**Picking a crystal by volume per atom among crystals that contain lanthanum**

The goal is to find, among 12 crystals that contain lanthanum, a crystal whose volume per atom is 14.9 Å³ to within 0.7 Å³. The volume per atom was computed with r2SCAN in VASP 6.6.1, candidate by candidate. The mean atomic mass is already known for every candidate:

| candidate | mean atomic mass (u) |
|---|---|
| LaAu2 (P6/mmm) | 178 |
| La4NiO8 (Cmmm) | 57 |
| La2PdO4 (I4/mmm) | 64 |
| LaAlPbO4 (I4mm) | 62 |
| La2TeS2 (P-3m1) | 94 |
| La2TeO2 (I4/mmm) | 87 |
| La10Sn6ICl (P-31m) | 126 |
| LaHfNO2 (Imma) | 73 |
| LaGa5Pt (P4/mmm) | 98 |
| La4Hf3TiO14 (R-3m) | 62 |
| LaYZr2O7 (Imma) | 47 |
| LaScAl2O6 (Fm-3m) | 33 |

Earlier results for crystals that contain lanthanum show that a higher mean atomic mass mostly goes with a larger volume per atom, so that's a useful guide for picking the next candidate. First up: La10Sn6ICl, with a volume per atom of 32.1 Å³. Since the result is above the target, I picked a crystal with a lower mean atomic mass, LaScAl2O6 with 33 u, and got 10.2 Å³. Drawing a straight line through the previous two points, the target should be near a mean atomic mass of 53 u. The nearest remaining candidate is La4NiO8, at 57 u, which gives 13.8 Å³. A straight line through the last two results puts the target at a mean atomic mass of about 64 u. Of the candidates left, La2PdO4 is closest (64 u), and it gives 14.8 Å³. It's within the tolerance, so this is the one. Total: four runs.